## A target effective electron mass among crystals of three elements

There are 13 crystals of three elements to choose from. We want one whose effective electron mass is 0.56 mₑ, within 0.03 mₑ, and we calculate one candidate at a time with LDA in GPAW 26.7.0. The atomic positions and cell shapes had already been relaxed with HSE06. The present calculations start from those structures. We start from values found in earlier calculations. The following table gives the minimum direct gap for each candidate.

```
candidate          minimum direct gap (eV)
BaW2S6 (C2/m)                        0.867
Sc2TeS2 (Immm)                       1.115
MgPbP2 (I-42d)                       0.351
CuScO2 (R-3m)                        2.244
SiC2N4 (Pn-3m)                       4.238
BaW2Se6 (C2/m)                       0.503
GaBN2 (P-4m2)                        3.574
BaTiO3 (Amm2)                        2.796
ScCuSe2 (R-3m)                       1.402
GaAlAs2 (P3m1)                       0.719
Ba2HfSe4 (I4/mmm)                    0.561
ScCuS2 (R-3m)                        1.750
GaSiO3 (P-31m)                       3.794
```

Earlier results for crystals of three elements show that those with a larger minimum direct gap mostly have a larger effective electron mass. We use this to guide the choice. Our first calculation is for GaAlAs2. The effective electron mass is 0.07 mₑ. The value is below the target. We therefore choose BaTiO3, which has a larger minimum direct gap of 2.796 eV, and obtain 0.79 mₑ. The last two results define a straight line. It reaches the target at a minimum direct gap of roughly 2.133 eV, so we take CuScO2, with 2.244 eV. The result is 0.70 mₑ. A linear estimate from the last two results points to a minimum direct gap of about 1.385 eV. Among the remaining crystals, ScCuSe2 is closest at 1.402 eV, and it yields 0.70 mₑ. The value is above the target. We therefore choose BaW2S6, which has a smaller minimum direct gap of 0.867 eV, and obtain 0.57 mₑ. That value is near enough to the target, and we stop here with this crystal.